Suppose we need the effective electron mass of BiFeO3 (R3c) to be 4.083 mₑ, within 0.004 mₑ. Calculations with r2SCAN+rVV10 in the unnamed code tell us which shear strain between [1-100] and [11-20] achieves this. These calculations start from structures previously relaxed with HSE06. Calculations are available only at the following settings: 0, +1.8, +3.6 and +5.4 %.

A first calculation at 0 % yields 4.064 mₑ. The opening run was placed at the edge of the range of settings. Its result fell short of the target, which leaves only the settings on one side to explore. Moving to +3.6 % gives 4.091 mₑ. The last two runs, joined by a straight line, suggest about +2.5 %. We therefore try +1.8 %, the nearest available setting, which gives 4.081 mₑ. The result lies within the tolerance of the target value, so no further runs are needed.